Which of 14 crystals that contain caesium has a volume per atom of 29.9 Å³ within 0.9 Å³? Volume per atom is calculated one candidate at a time with PBEsol in Quantum ESPRESSO.

Candidates and their known mean atomic mass:

| candidate | structure | mean atomic mass (u) |
|---|---|---|
| CsF | CsCl type | 75.95 |
| CsMgBr3 | P6_3/mmc | 79.39 |
| Cs2NbSbO6 | P4/mmm | 57.65 |
| Cs4IBr3 | Im-3m | 112.28 |
| CsKPdF6 | F-43m | 43.60 |
| CsRbSnCl6 | R-3m | 61.09 |
| CsCdP3O6 | R3 | 39.48 |
| CsKSn2P2 | P3m1 | 78.56 |
| Cs2SnF6 | P-3m1 | 55.39 |
| CsKClF | P4/mmm | 56.61 |
| CsRbPtI6 | F-43m | 130.54 |
| CsRbMnF6 | F-43m | 43.03 |
| CsRbPdC2 | P3m1 | 69.76 |
| Cs3NbO8 | I-42m | 51.64 |

Previous results for crystals that contain caesium mostly pair a higher mean atomic mass with a larger volume per atom, and candidates are chosen accordingly.

1. The first candidate, CsRbPdC2, gives 27.0 Å³.
2. Since the target is undershot, the next candidate is CsKSn2P2, whose mean atomic mass is higher at 78.56 u, and it returns 30.6 Å³.

This crystal is the one looked for, and the search ends here.